### Choosing from crystals of space group I4/mmm that contain oxygen on the basis of effective electron mass

Candidates are drawn from 14 crystals of space group I4/mmm that contain oxygen, and for each in turn the effective electron mass is calculated with PBE in VASP. The aim is a value of 0.146 mₑ, within 0.030 mₑ.

Earlier calculations give the band gap of every candidate, as set out in the following table.

| candidate | band gap (eV) |
|---|---|
| Ba4CaO5 | 2.124 |
| CsAgO | 1.446 |
| BaSr2Sn4PbO12 | 0.854 |
| Li2Nb2PbO7 | 1.565 |
| Zr2HfO6 | 3.377 |
| Bi2SeO2 | 0.396 |
| Li2MgNb2O7 | 1.525 |
| Sr4Hf3O10 | 3.657 |
| Sr4Sb2O | 0.985 |
| RbAgO | 1.418 |
| Mg5Zn2O7 | 2.349 |
| Ba4PbO5 | 1.235 |
| Sc2SeO2 | 1.161 |
| Ba2SrHf4SnO12 | 3.462 |

The choice is guided by earlier results for crystals of space group I4/mmm that contain oxygen, in which a larger band gap is mostly accompanied by a larger effective electron mass.

Starting with Li2Nb2PbO7, one obtains 0.449 mₑ.

The value lies above the target, so Sc2SeO2, whose band gap of 1.161 eV is smaller, is calculated next, giving 3.027 mₑ.

The value for Sc2SeO2 departs from the target rather than approaching it, so the band gap is only a partial guide. With the result above the target, Bi2SeO2 follows, having a band gap of 0.396 eV, which is smaller. Its result is 0.159 mₑ.

This crystal meets the target within the tolerance and is the one sought, found after three runs.